At which biaxial strain in the (10-10) plane does the mean nearest-neighbour distance of Si3Sn2C5 (R3m) reach 1.960 Å, within 0.002 Å? Calculations with MACE-MPA-0 in MACE answer this. Runs are possible only at the following settings: 0, +1, +2 and +3 %.

At 0 % the result is 1.941 Å. The current value is too low. It is known that stretching a crystal usually moves its atoms apart. The next setting is therefore +1 %, giving 1.948 Å.

The last two runs, joined by a straight line, put the target at about +2.7 %. The run at +3 %, nearest available, gives 1.965 Å. Taking the last two runs as a straight line, the target falls at about +2.4 %. The closest setting available, +2 %, yields 1.956 Å. Between the neighbouring settings +2 % and +3 % the result passes 1.960 Å without either coming within the tolerance. The nearest result is 1.956 Å, for +2 %. A straight line between the two gives the target at about +2.4 %.